## Finding the pressure that gives Cu (fcc) a target mean nearest-neighbour distance

The goal is a mean nearest-neighbour distance of 2.524 Å, within 0.002 Å, for Cu (fcc), and the setting we vary is the pressure. All runs use EAM in LAMMPS. The settings open to us are 0, 1.5, 3, 4.5 and 6 GPa, and no runs are possible in between.

A first run at 0 GPa comes out at 2.555 Å. Our current value is too high. Physics points the way here: pressure usually brings the atoms closer together. Following that, we moved to 1.5 GPa and obtained 2.546 Å. A straight line through the last two runs reaches the target at about 5.2 GPa. The nearest available setting is 4.5 GPa, and it gives 2.529 Å. Fitting a straight line through the two most recent results gives about 5.4 GPa, and the nearest setting, 6 GPa, yields 2.521 Å. The search ends without a setting that meets the tolerance. The target of 2.524 Å lies between the results for the neighbouring settings 4.5 GPa and 6 GPa, but neither comes close enough. The nearer of the two is 6 GPa, with 2.521 Å, and a straight line between the two results reaches the target at about 5.4 GPa.